This section searches 10 crystals of space group P4/mmm for a formation energy of -0.848 eV/atom, with a tolerance of 0.040 eV/atom. We compute the formation energy of one candidate after another with PBE in GPAW 26.7.0.

Earlier calculations give the mean nearest-neighbour distance of each candidate, as the following table lists.

```
candidate    mean nearest-neighbour distance (Å)
Sr2CuCBr                                    2.55
Ca2TaAlO6                                   2.06
Hf2TaNbC4                                   2.26
CsRbAu2                                     3.68
Li2Mg3As2Se                                 2.68
LiInO                                       2.19
SrCoSO2                                     2.21
CoRuSi2                                     2.46
CoNiW2                                      2.61
NaTl                                        3.33
```

Earlier results for crystals of space group P4/mmm show that those with a larger mean nearest-neighbour distance mostly have a higher formation energy. This guides the choice of candidates.

We begin with CsRbAu2, which gives -0.311 eV/atom.

Since the result exceeds the target, the next candidate has a smaller mean nearest-neighbour distance. We take NaTl (3.33 Å) and find -0.082 eV/atom.

The result for NaTl moves away from the target, against the rule of thumb, so the mean nearest-neighbour distance is not all that counts. We continue the search. We are above the target and move to Li2Mg3As2Se, whose mean nearest-neighbour distance of 2.68 Å is smaller. This gives -0.707 eV/atom.

A straight line through the last two results puts the target at a mean nearest-neighbour distance of about 2.53 Å. Among the remaining candidates, Sr2CuCBr comes nearest (2.55 Å), and it gives -0.500 eV/atom.

The rule of thumb fails for Sr2CuCBr, whose result lies further from the target. The mean nearest-neighbour distance therefore does not determine everything, and we carry on. We are above the target and move to Hf2TaNbC4, whose mean nearest-neighbour distance of 2.26 Å is smaller. This gives -0.821 eV/atom.

The crystal therefore satisfies the condition, and the search stops here.